**Finding a crystal with a chosen Debye temperature among crystals of space group P4/mmm**

This part records a search among 12 crystals of space group P4/mmm for a Debye temperature of 442.2 K, within 10.0 K. Each candidate was calculated on its own with PET-OMat-S in UPET. For all candidates the mean atomic mass was known beforehand, as listed here.

| candidate | mean atomic mass (u) |
|---|---|
| Li2MgBi | 62 |
| Re3MoO12 | 53 |
| Al5Ni2PtRu2 | 65 |
| NaHgCl2 | 74 |
| AlNi | 43 |
| MnFeCo2 | 57 |
| Al3AuRu2 | 80 |
| SrFe2PbO6 | 50 |
| FePt | 125 |
| InPtSn | 143 |
| TaCo2Ru | 100 |
| Ta2MnFe | 118 |

For crystals of space group P4/mmm, the earlier data suggest a pattern: the mean atomic mass and the Debye temperature mostly move in opposite directions. So when I needed a lower Debye temperature, I looked at candidates with a higher mean atomic mass.

The first candidate was Ta2MnFe. Its Debye temperature came out as 343.4 K. That is too low, so I moved to a crystal with a lower mean atomic mass: Al3AuRu2, at 80 u. It gave 417.3 K. Following a straight line through the last two results leads to a mean atomic mass of about 67 u. I ran Al5Ni2PtRu2, the nearest remaining candidate at 65 u, and obtained 443.8 K. With this result within the tolerance, the search is over after three runs, and this is the crystal I was after.